Question: at what strain along [1-100] under uniaxial stress is the uniaxial stress of InSe (R3m) equal to 0.518 GPa, within 0.100 GPa? Method: HSE06+D3 calculations with VASP. Keep in mind that runs can be done at -2, -1, +1 and +2 % and nowhere in between.

We start at -2 % and get -1.234 GPa. Because more stretching needs more tensile stress, a value that is too low points to +1 %. That run gives 0.581 GPa. That meets the target: +1 % gives 0.581 GPa, after two runs. An interpolation between the runs puts exactly 0.518 GPa at about +0.90 %.